## Selecting a crystal from crystals that contain ruthenium by its formation energy

The task is to find, among 13 crystals that contain ruthenium, a crystal with a formation energy of -0.62 eV/atom to within 0.10 eV/atom. Each candidate is calculated in turn with PBE+U in VASP.

For each candidate, the volume per atom has already been calculated, and these values are collected in the following table.

| candidate | structure | volume per atom (Å³) |
|---|---|---|
| Eu2Cu2RuP4 | Ibam | 18.07 |
| Ca3CrRuO6 | C2/c | 12.49 |
| GdRuGe | Pnma | 19.34 |
| Ba3MnRu2O9 | P6_3/mmc | 14.18 |
| Ba4VRuO8 | P4/mmm | 15.49 |
| Ba4CoRuO8 | Cmmm | 15.79 |
| Li3Co3RuO8 | R-3m | 9.22 |
| Ca2VRuO6 | P2_1/c | 11.41 |
| Gd2Mn3Ru | Ama2 | 18.03 |
| Gd2Ag3Ru | P6_3/mmc | 20.85 |
| Ca3VRuO7 | I4mm | 12.20 |
| Eu2AlRu2 | Cmce | 22.85 |
| EuRu2GeC | Cmcm | 16.60 |

Earlier results for crystals that contain ruthenium show that those with a larger volume per atom mostly have a higher formation energy, and this guided the choice of candidates.

We begin with Ca3VRuO7, which gives -2.67 eV/atom. Since the result lies below the target, we turn to a crystal with a larger volume per atom, namely GdRuGe (19.34 Å³), which yields -0.64 eV/atom. Its value matches the target of -0.62 eV/atom within the tolerance, so this crystal is the one the search was looking for.